### Tuning Cd4TeSeS2 (Amm2) to a wanted transverse speed of sound by varying the share of Cd replaced by Hg

The question is at which share of Cd replaced by Hg the transverse speed of sound of Cd4TeSeS2 (Amm2) reaches 1.71 km/s, within 0.04 km/s. I answered it with Stillinger-Weber calculations in LAMMPS. Only the following settings are available for the runs: 0, 25, 50, 75 and 100 %.

I started at 50 %, which gives 1.92 km/s. Too high, but a single run doesn't show the trend. A second run at 100 % gives 1.54 km/s.

Fitting a straight line to the last two runs suggests 78 %. The closest setting on offer is 75 %, and the result is 1.71 km/s. The result is within the tolerance around the target, which ends the search after three runs.